Biaxial strain in the (001) plane and the mean nearest-neighbour distance of PaIr3 (Cu3Au type)

At which biaxial strain in the (001) plane does the mean nearest-neighbour distance of PaIr3 (Cu3Au type) come to 2.818 Å, within a tolerance of 0.004 Å? This is established through calculations with PET-MAD-S 1.6 using UPET. The set of permitted settings comprises -2.4, -1.2, 0, +1.2 and +2.4 % and nothing beyond these.

At 0 %, the first run produces a value of 2.888 Å.

The result so far is too high. The relation that stretching a crystal usually moves its atoms apart determines the side on which the search continues, and the calculation at -2.4 % yields 2.818 Å. With this result the target of 2.818 Å is met within the tolerance, and the search is complete.